Calculations with PBEsol in VASP were used to find the shear strain between [0001] and [1-100] that brought the mean nearest-neighbour distance of Ga2O3 (R-3c) to 1.9285 Å, within 0.0005 Å. Settings available for the runs: 0, +1.5, +3 and +4.5 %. Nothing in between could be run.

First run at 0 %: 1.9317 Å. The result of the first run, made at an end of the range of settings, was too high. That left only the settings on one side. +1.5 % was tried next and gave 1.9285 Å. That met the target within the tolerance. The search was closed after two runs.